Which isotropic strain gives ZnGeP2 (chalcopyrite) a volume per atom of 19.1 Å³, allowing 0.1 Å³? The answer comes from calculations with PBE, run in the unnamed code. Runs can only be done at -3, -2.25, -1.5 and 0 %. Nothing in between is available.

The search begins at 0 %, with a result of 20.5 Å³.
The value so far is too high. Since a stretched lattice has more volume per atom, the next run moves to -2.25 %, which gives 19.1 Å³.
This meets the target: at -2.25 %, the value is 19.1 Å³.